Determination of the biaxial strain in the (001) plane at which TiWTe8 (P422) attains a given in-plane stress

Calculations with PBEsol in VASP are used to determine the biaxial strain in the (001) plane at which the in-plane stress of TiWTe8 (P422) equals -1.40 GPa, within 0.30 GPa. Calculations can be carried out at the following settings only: -2.4, -1.2, +1.2 and +2.4 %.

At -2.4 %, the calculation yields -3.23 GPa. The next setting is fixed by the observation that more stretching needs more tensile stress. As the present value is too low, the run is made at -1.2 %. It gives -1.50 GPa. The target of -1.40 GPa is thus met within the tolerance, and the search is complete after two runs.